Minimum direct gap of MgZnO2 (R-3m) as a function of biaxial strain in the (0001) plane

The question here is at which biaxial strain in the (0001) plane the minimum direct gap of MgZnO2 (R-3m) reaches 1.993 eV, within 0.006 eV. We answer it with calculations using PBE in Quantum ESPRESSO. Calculations are available only at the following settings: 0, +0.75, +1.5 and +2.25 %.

We start at 0 %, which gives 2.110 eV.

The first run was made at an extreme setting, and the result was above the target. Only one side of the range is left to try. With +0.75 % the value is 2.074 eV.

From a linear estimate based on the last two runs, the target should lie at about +2.44 %. Running at +2.25 %, the closest available setting, gives 1.995 eV.

This is within the tolerance, so the search stops here.